# Choice of pressure for a target lattice parameter a of W3Mo5N8 (P-6m2)

For W3Mo5N8 (P-6m2), the pressure giving a lattice parameter a of 2.8124 Å (within 0.0020 Å) is determined by MACE-MPA-0 calculations in MACE 0.3.16. Runs can be made at 0, 5, 10 and 20 GPa and at no other settings.

A first run at 0 GPa gives 2.8244 Å. The value so far is too high. Since pressure usually shortens the lattice parameters, the next setting is 5 GPa, which gives 2.8136 Å. The result meets the target of 2.8124 Å within tolerance, so the search stops here, after two runs.